Screening films that contain indium by ionisation energy

Which of 14 films that contain indium has an ionisation energy of 4.947 eV, within 0.040 eV? The ionisation energy is calculated with HSEsol in VASP, one candidate at a time. The geometries used here were relaxed with r2SCAN in an earlier step. From earlier calculations, the candidates have the following band gaps:

```
candidate	crystal structure	film	band gap (eV)
GaIn4As5(100)	I-4	19.0 Å	1.2
AlIn2As3(100)	I-4m2	10.5 Å	1.4
InAs(11-20)	wurtzite	4.3 Å	2.4
AlInAs2(11-20)	P3m1	10.4 Å	1.8
InCdSbS(11-20)	R3m	6.6 Å	1.7
ScInO3(0001)	R-3	19.1 Å	4.5
InCuSeS(010)	Cc	11.9 Å	1.5
ScAl2InN4(11-20)	P3m1	5.0 Å	2.0
In3SbAsP(100)	Imm2	8.9 Å	1.2
GaIn2SbAs2(100)	Imm2	8.6 Å	1.6
InCuSe2(110)	I-42d	6.1 Å	1.6
GaIn2AsP2(010)	Cc	18.5 Å	1.6
Hf2InPt2Sb(110)	I-42d	4.5 Å	0.3
InN(10-10)	wurtzite	6.1 Å	1.3
```

Within films that contain indium, earlier results indicate that the ionisation energy is mostly higher where the band gap is larger. This guides which candidate comes next. For Hf2InPt2Sb(110), the first candidate, the ionisation energy comes out as 4.215 eV. This is too low, so the next candidate has a larger band gap: AlIn2As3(100), at 1.4 eV. It gives 5.417 eV. Above the target. Next is GaIn4As5(100), whose band gap is smaller at 1.2 eV, giving 4.974 eV. This is the crystal the search was looking for.